## Dependence of the mean nearest-neighbour distance of AlGaIn2O6 (R3) on biaxial strain in the (0001) plane

The biaxial strain in the (0001) plane required for AlGaIn2O6 (R3) to have a mean nearest-neighbour distance of 1.966 Å, within a tolerance of 0.002 Å, is found through a series of MACE-MPA-0 calculations in MACE. Runs can be carried out at -4.5, -3, -1.5 and 0 %, and at no other setting.

Starting at 0 %, the calculation returns 1.992 Å. The value obtained so far is too high. Since stretching a crystal usually moves its atoms apart, the next run uses -1.5 %, which gives 1.978 Å. A straight line through the last two runs reaches the target at about -2.8 %. The nearest available setting is -3 %, which gives 1.966 Å. The result therefore matches the target of 1.966 Å within the tolerance, and no further runs are needed.